# Crystals that contain hafnium: finding a crystal by its minimum direct gap

Among 12 crystals that contain hafnium, find one with a minimum direct gap of 1.705 eV to within 0.100 eV. Each candidate needs its own PBEsol calculation in VASP 6.6.1.

We start from known values. Earlier calculations give the mean nearest-neighbour distance listed here for each candidate.

| candidate | mean nearest-neighbour distance (Å) |
|---|---|
| MgHfAl2O6 (Imm2) | 1.90 |
| HfSi4GeO12 (C2) | 1.65 |
| Hf2NbAlO8 (Cmm2) | 1.97 |
| KLuHf2Se6 (Amm2) | 2.68 |
| Ca3HfTi2O9 (P-3m1) | 2.05 |
| HfTiPb3O7 (I4mm) | 2.12 |
| ZrHf2SiO8 (Cmmm) | 1.92 |
| HfTi3O8 (P2/m) | 1.97 |
| Hf3SnS8 (I-42m) | 2.48 |
| HfSnPb2O6 (P4/m) | 2.18 |
| Hf2SnO6 (Immm) | 2.17 |
| HfSn3O6 (P4/mmm) | 2.20 |

We use a rule from earlier results for crystals that contain hafnium. A larger mean nearest-neighbour distance usually comes with a smaller minimum direct gap. This guides the choice. Our first choice is Ca3HfTi2O9. The calculation gives 2.465 eV. A larger mean nearest-neighbour distance should bring the value down. So we try HfSnPb2O6, at 2.18 Å. The result is 2.296 eV. Drawing a straight line through the last two results suggests a mean nearest-neighbour distance of about 2.63 Å. Next is KLuHf2Se6, which comes nearest with 2.68 Å. It returns 0.838 eV. A straight line through the last two results puts the target at a mean nearest-neighbour distance of about 2.38 Å. Of the candidates left, Hf3SnS8 comes nearest, at 2.48 Å, and it gave 1.172 eV. The result is below the target. We move to HfSn3O6, with a smaller mean nearest-neighbour distance of 2.20 Å. Its result is 1.756 eV. That matches 1.705 eV. The search ends after five runs.